## Biaxial strain in the (010) plane as a control on the volume per atom of SiGeN2O (Cc)

Using PET-OMAD-S in UPET, the biaxial strain in the (010) plane is varied until the volume per atom of SiGeN2O (Cc) lies within 0.06 Å³ of 12.29 Å³. The available settings were limited to -3, -1.5, 0, +1.5 and +3 %.

Starting at 0 %, the calculation gives 12.88 Å³.

The value so far is too high. Since stretching a crystal usually gives it more volume, the next setting is −3 %, which gives 12.30 Å³. That result lies close enough to 12.29 Å³, so no further run is needed.